Searching crystals that contain palladium for a target density

We screened 11 crystals that contain palladium for a density of 9.73 g/cm³, within 0.20 g/cm³, by calculating one candidate at a time with PBE in CP2K. For all candidates, the mean atomic mass was available beforehand and is listed below.

| candidate | structure | mean atomic mass (u) |
|---|---|---|
| Ni2Pd2PtRuSi3 | Amm2 | 79.0 |
| PdPtGe2 | P2_1 | 111.7 |
| PdWSi | Pnma | 106.1 |
| AlGaFePd | P4mm | 64.7 |
| ScPdSb | half-Heusler | 91.0 |
| LaPd3I2N2 | Cc | 92.5 |
| NiPdRh4S8 | F-43m | 59.5 |
| PdPtSiGe | Pmc2_1 | 100.6 |
| LuPd3 | Cu3Au type | 123.6 |
| NaCuPdH4 | I-4m2 | 28.1 |
| LaPd2Si | R-3m | 95.0 |

Previous results on crystals that contain palladium showed the mean atomic mass and the density mostly rising together, those with a higher mean atomic mass having a higher density. This guided the search.

The first candidate was AlGaFePd, with a calculated density of 8.11 g/cm³. To raise the result, we selected Ni2Pd2PtRuSi3, whose mean atomic mass of 79.0 u was higher, and obtained 9.78 g/cm³. This value fell within the tolerance, so the crystal was accepted and the search was concluded.